### FeNi2Pt (Pmm2): finding the biaxial strain in the (001) plane that gives a chosen maximum atomic spin moment

We seek the biaxial strain in the (001) plane at which the maximum atomic spin moment of FeNi2Pt (Pmm2) comes to 3.004 μB, within 0.004 μB. Each run is a calculation with PBE in GPAW 26.7.0. Only the settings -4.5, -3, -1.5 and 0 % can be computed.

We begin at 0 %. The result is 3.026 μB.

With the first run at the edge of the range and its value too high, one side of the range is closed. The next run is at −1.5 %. Its value is 3.007 μB. The tolerance is satisfied. The search therefore ends.